Density of states near the Fermi level among films that contain titanium

The aim is to identify, among 8 films that contain titanium, a crystal whose density of states near the Fermi level is 0.915 states/eV per atom within 0.040 states/eV per atom. Calculations with PBE in Quantum ESPRESSO are performed on one candidate at a time.

For each candidate the mean nearest-neighbour distance is known from prior calculations, as set out below.

```
candidate	crystal structure	film	mean nearest-neighbour distance (Å)
ZrTi3N4(010)	C2/m	4.6 Å	2.05
TiTaW2(010)	Cmm2	4.6 Å	2.65
TiAl2CoNi2(11-20)	P3m1	6.2 Å	2.45
HfTi2CN2(010)	Immm	8.9 Å	2.12
TiTa(010)	Cmmm	9.3 Å	2.73
TiNbCN(110)	P4/mmm	8.8 Å	2.09
TiNb2Mo(010)	–	9 Å, Ti at the surface	2.76
TiMo5(100)	P2/m	11.0 Å	2.61
```

Earlier results for films that contain titanium show that those with a larger mean nearest-neighbour distance mostly have a higher density of states near the Fermi level, and this tendency guides the choice of candidates.

1. The initial candidate, ZrTi3N4(010), gives a value of 0.557 states/eV per atom.
2. Because this value is below the target, the next calculation concerns HfTi2CN2(010), whose mean nearest-neighbour distance is larger, at 2.12 Å. It returns 0.322 states/eV per atom.
3. Against the expectation from the rule of thumb, HfTi2CN2(010) gives a value further from the target. The mean nearest-neighbour distance is therefore not the sole factor, and the search proceeds. Since the value falls short of the target, the search turns to a crystal with a larger mean nearest-neighbour distance, namely TiAl2CoNi2(11-20) (2.45 Å). The result is 0.934 states/eV per atom.

The result matches the target of 0.915 states/eV per atom, so this crystal is the one sought, found after three runs.